The aim is to find the pressure that brings the mean nearest-neighbour distance of Sc2TaNbN4 (P3m1) to 2.200 Å, to within 0.001 Å. Calculations use PBE in VASP. Any run has to use one of 0, 2.5, 5, 7.5 and 10 GPa.

At 0 GPa, the first result is 2.206 Å. Next comes 5 GPa, chosen because pressure usually brings the atoms closer together and the value so far is too high. This run gives 2.194 Å. A straight line through the last two runs reaches the target at about 2.5 GPa. The nearest available setting is 2.5 GPa, which gives 2.200 Å. Target reached: 2.5 GPa gives 2.200 Å, using three runs in total.